Finding the thickness of a film with (001) faces for a target surface energy in CoPt (Pmma)

We look for the thickness of a film with (001) faces that brings the surface energy of CoPt (Pmma) to 1.765 J/m² (tolerance 0.003 J/m²), calculating with MACE-MPA-0 in MACE. The calculations can be run at 4.6, 9.1, 13.7 and 18.2 Å and at no other settings.

The first run, at 4.6 Å, gives 1.669 J/m².

13.7 Å is tried next and gives 1.772 J/m². It was the only direction left, because the first run used an extreme setting and its value was too low.

With the target between 4.6 Å and 13.7 Å, 9.1 Å is the next setting. The result is 1.764 J/m².

With this result inside the tolerance, the search is complete.